## Screening of crystals of space group P1 for a target band gap

A search is made among 13 crystals of space group P1 for a band gap of 1.7 eV, within 0.1 eV. One candidate at a time is calculated, with PBEsol in GPAW.

Earlier calculations give the following values of formation energy for the candidates.

| candidate | formation energy (eV/atom) |
|---|---|
| HfSiCO6 | −2.364 |
| Si2As3PO14 | −1.686 |
| Ga2In6Te6SeS | −0.296 |
| GePbBi2Te5 | −0.161 |
| Al3InB2N6 | −0.987 |
| Al10Sb5As4P | −0.264 |
| MgIn2SnAs4 | −0.231 |
| Te2Se7 | −0.010 |
| MgZnCd2O4 | −1.514 |
| Ga4Te3Se2S | −0.421 |
| MgZnCd2Te2S2 | −0.662 |
| Ti2SiGeN4O2 | −1.453 |
| AlGa2In2Sb5 | −0.109 |

Earlier results for crystals of space group P1 show that those with a higher formation energy mostly have a smaller band gap. This was used to guide the choice.

The first candidate is Te2Se7, with a band gap of 0.2 eV. Since the last value falls short of the target, a candidate with a lower formation energy is chosen. MgZnCd2Te2S2 (−0.662 eV/atom) gives 1.2 eV. Linear estimate: a formation energy of about −0.988 eV/atom. Nearest remaining candidate: Al3InB2N6, at −0.987 eV/atom. Result: 3.2 eV. Between −0.987 eV/atom and −0.662 eV/atom is where the formation energy of the wanted crystal is expected to lie, according to the results obtained and the rule followed. No untried candidate is found there, so the search is ended without a match. Of the crystals computed, MgZnCd2Te2S2 came closest, at 1.2 eV. In total, three runs were made.